# Searching crystals that contain sulfur for a target formation energy

Search among 12 crystals that contain sulfur for one with a formation energy of -0.6653 eV/atom, with a tolerance of 0.0600 eV/atom. The formation energy of each candidate is calculated in turn, with PBE in SIESTA.

The mean atomic mass of each candidate is already known and is listed below.

| candidate | structure | mean atomic mass (u) |
|---|---|---|
| Li2NbVS6 | R-3 | 35.01 |
| Y2MgS4 | P-6m2 | 47.19 |
| CdSnS2 | R-3m | 73.81 |
| Sr2RhS2O2 | I4/mmm | 53.47 |
| Tl9SbAs2S9 | P3m1 | 114.26 |
| NbS2 | I4_1/amd | 52.34 |
| ZnHg4Te3S2 | R3m | 131.47 |
| InCuSeS | R3m | 72.35 |
| BaPbS2O8 | Pmc2_1 | 44.72 |
| Zn6TeS5 | Cm | 56.68 |
| Hg2SeS | Cm | 128.05 |
| Sn6SeS5 | C2/m | 79.29 |

Guiding the choice: in earlier results for crystals that contain sulfur, those with a higher mean atomic mass mostly had a higher formation energy. First candidate: Tl9SbAs2S9, with a formation energy of -0.3678 eV/atom. The result lies above the target, so the search moves to a lower mean atomic mass. Sn6SeS5, at 79.29 u, gives -0.5403 eV/atom. A linear estimate from the last two results places the target near a mean atomic mass of 53.95 u. The closest remaining candidate is Sr2RhS2O2 (53.47 u), which gives -1.7553 eV/atom. The linear estimate from the last two results is a mean atomic mass of about 76.63 u. Of the crystals left, CdSnS2, at 73.81 u, is nearest, and it gives -0.5100 eV/atom. The two most recent results, joined by a straight line, point to a mean atomic mass of roughly 71.27 u. InCuSeS, with 72.35 u, is the nearest remaining candidate, and its calculation gave -0.4021 eV/atom. Moving on, since the result for InCuSeS went away from the target and does not fit the tendency. The mean atomic mass does not settle everything. With the value too high, Zn6TeS5 comes next for its lower mean atomic mass of 56.68 u, and it gives -0.7024 eV/atom. That matches the target within tolerance, and the search ends with this crystal.